Using PBEsol in GPAW with local orbitals, we calculate the ionisation energy of 14 films that contain cadmium one by one until one reaches 6.307 eV, within 0.040 eV. Previous calculations provide the band gap of each candidate. They are listed in the table below.

```
candidate          crystal structure                     film  band gap (eV)
Cd2HgTe2Se(11-20)               P3m1                    9.0 Å          1.104
MgCdTeS(11-20)                     –   8 Å, Te at the surface          1.387
MgCdS2(11-20)                   P3m1                    6.1 Å          2.587
Zn2Cd3S5(010)                     Cm                    4.0 Å          2.469
Cd5Se2S3(110)                      –  10 Å, Se at the surface          1.402
CdS(11-20)                  wurtzite                    6.2 Å          2.065
MgCdSeS(11-20)                     –   8 Å, Se at the surface          2.074
ZnCdTeSe(11-20)                 P3m1                    6.4 Å          1.871
CdSe(10-10)                 wurtzite                    7.5 Å          1.376
Zn2CdTe2Se(11-20)               P3m1                    4.3 Å          2.499
Cd5Te2S3(110)                      –  10 Å, Te at the surface          0.938
Cd2SeS(110)                   P4/mmm                    5.5 Å          0.697
MgCdTe2(11-20)                   R3m                    9.2 Å          1.946
CdHgTeS(11-20)                  P3m1                    8.7 Å          1.108
```

To choose among the candidates, we use what earlier results for films that contain cadmium show: a larger band gap mostly comes with a higher ionisation energy.

The search starts with MgCdTeS(11-20), which gives 5.118 eV.

Because this is too low, we try Zn2CdTe2Se(11-20), which has a larger band gap (2.499 eV), and obtain 5.515 eV.

The result falls short, and the next choice is MgCdS2(11-20), whose band gap of 2.587 eV is larger. It yields 6.312 eV.

With this result the search is complete, and this is the crystal that was looked for.